The goal here is to find, among 12 crystals that contain germanium, a crystal with a density of 5.43 g/cm³, within 0.20 g/cm³. Each candidate is calculated separately with PET-OMat-S in UPET. We already have the mean atomic mass for all candidates, as listed below.

```json
[
  {"candidate": "Si3Ge3P8", "structure": "P-6", "mean atomic mass (u)": 39.3},
  {"candidate": "NbPdGe", "structure": "P4/nmm", "mean atomic mass (u)": 90.7},
  {"candidate": "Si3Ge2SnN8", "structure": "C2", "mean atomic mass (u)": 32.9},
  {"candidate": "VW2Si3Ge3", "structure": "I4mm", "mean atomic mass (u)": 80.1},
  {"candidate": "SiGe7", "structure": "Pmm2", "mean atomic mass (u)": 67.1},
  {"candidate": "Na3LiGe8N12", "structure": "Cm", "mean atomic mass (u)": 34.4},
  {"candidate": "Ru2SiGe", "structure": "P2_1", "mean atomic mass (u)": 75.7},
  {"candidate": "CoCu2GeTe4", "structure": "I-42m", "mean atomic mass (u)": 96.1},
  {"candidate": "Ge5Sn2C", "structure": "R3m", "mean atomic mass (u)": 76.6},
  {"candidate": "HfSi4GeC6", "structure": "P3m1", "mean atomic mass (u)": 36.3},
  {"candidate": "WMoSi2Ge2", "structure": "Cmmm", "mean atomic mass (u)": 80.2},
  {"candidate": "Si3Ge", "structure": "P2_1/m", "mean atomic mass (u)": 39.2}
]
```

Among crystals that contain germanium, earlier results suggest that the density is mostly higher when the mean atomic mass is higher. The search makes use of this trend. A first calculation for Si3Ge3P8 gives 2.84 g/cm³. The value lies below the target. We therefore choose a crystal with a higher mean atomic mass, namely SiGe7 (67.1 u), which gives 4.76 g/cm³. The linear estimate from the last two results is a mean atomic mass of about 76.8 u. The closest remaining candidate is Ge5Sn2C, with 76.6 u, and it yields 5.44 g/cm³. This result meets the tolerance, so this crystal is the one we wanted.